Target band gap in crystals that contain nitrogen

The task is to identify which of 13 crystals that contain nitrogen has a band gap within 0.200 eV of 2.781 eV, calculating the band gap with AM05 in VASP for one candidate at a time. The geometries come from a prior relaxation with PBE. The mean atomic mass of each candidate, known beforehand, is listed here.

| candidate | structure | mean atomic mass (u) |
|---|---|---|
| La2Si3N4O3 | P-42_1m | 38.8 |
| NbVN2 | P3m1 | 43.0 |
| AlN | rock salt | 20.5 |
| AlBN2 | P3m1 | 16.5 |
| Co3N | P6_322 | 47.7 |
| Y2Si3N4O3 | P-42_1m | 30.5 |
| Mg3N | P6_322 | 21.7 |
| ZrRuN2 | R-3m | 55.1 |
| RbAlCuN2 | P-4m2 | 40.8 |
| ScAl2In3N6 | P31m | 44.0 |
| Hf3TiN4 | Pm-3m | 79.9 |
| Ge3N4 | P6_3/m | 39.1 |
| YAl5N6 | C2/m | 25.7 |

Within crystals that contain nitrogen, earlier results link a higher mean atomic mass to a smaller band gap in most cases. Candidates are chosen with this in mind. The search begins with ZrRuN2, which gives 0.322 eV. The result falls short of the target. Moving to a lower mean atomic mass, we take Y2Si3N4O3 (30.5 u), which gives 2.789 eV. This crystal fits the requirement within the tolerance, which completes the search after two runs.